For 10 crystals that contain palladium, the task is to find one whose c-axis phonon-limited resistivity at 300 K equals 21.20 μΩ cm within 2.00 μΩ cm, by calculating the c-axis phonon-limited resistivity at 300 K of single candidates in the unnamed code with PBEsol.

Values of Drude plasma energy from earlier calculations are given for all candidates in the following table.

| candidate | structure | Drude plasma energy (eV) |
|---|---|---|
| PdPtGe | I-4m2 | 6.8 |
| InAuPd2 | P3m1 | 5.5 |
| ZnPd | P4/mmm | 7.3 |
| In3Pd2 | P-3m1 | 5.7 |
| Ag3Pd | I4/mmm | 7.3 |
| In2AuPd2 | P3m1 | 6.4 |
| AgPd3 | I4/mmm | 5.0 |
| In2Ni3Pd | P-6m2 | 3.7 |
| V2Pd | P4/nmm | 4.6 |
| PdPtSn2 | P-3m1 | 7.2 |

In earlier results for crystals that contain palladium, the Drude plasma energy and the c-axis phonon-limited resistivity at 300 K mostly move in opposite directions: a higher Drude plasma energy goes with a lower c-axis phonon-limited resistivity at 300 K. This trend is used in selecting the next candidate.

In2Ni3Pd was calculated first and yielded 64.36 μΩ cm. As the last result is too high, In2AuPd2, with a higher Drude plasma energy (6.4 eV), was calculated next and gave 20.72 μΩ cm. With this result inside the tolerance, the search among the crystals was concluded after two runs.